## Search among crystals of space group I4mm that contain tin for a given maximum zone-centre phonon frequency without LO shift

This experiment searches 9 crystals of space group I4mm that contain tin for a maximum zone-centre phonon frequency without LO shift of 205 cm⁻¹, with a tolerance of 20 cm⁻¹. The maximum zone-centre phonon frequency without LO shift of each candidate is obtained separately with SevenNet-0 in SevenNet.

The candidates and their volume per atom, as obtained in earlier calculations, are set out below.

```
candidate,volume per atom (Å³)
SnPbTeO2,20.1
HfSnPb2O6,14.3
ZrSnPb2O6,14.6
SnPbSO2,16.8
SnPbSeO2,18.0
Sr2Mn2ZnSn3,26.9
WSnO5,19.4
TiSnPb2O6,13.4
ZrGe2SnO6,13.9
```

Among crystals of space group I4mm that contain tin, earlier calculations indicate that a larger volume per atom usually goes with a lower maximum zone-centre phonon frequency without LO shift, and the search is guided accordingly.

First to be calculated is SnPbTeO2, with 456 cm⁻¹. This is too high, so a crystal with a larger volume per atom is taken next: Sr2Mn2ZnSn3, with 26.9 Å³. It gives 202 cm⁻¹. That identifies the crystal in question, and the search stops here.